# Setting the volume per atom of BaTiO3 (cubic perovskite) through the pressure

This section determines, by calculation with PET-MAD-S 1.6 in UPET, the pressure that gives BaTiO3 (cubic perovskite) a volume per atom of 12.606 Å³ to within 0.020 Å³. At settings other than 0, 2, 4 and 6 GPa, no runs could be done.

The calculation at 0 GPa serves as a starting point and gives 12.739 Å³.

It is known that pressure lowers the volume per atom. With the current value too high, the search therefore moves to 2 GPa, where the result is 12.592 Å³. Since this value satisfies the tolerance, the search terminates after two runs.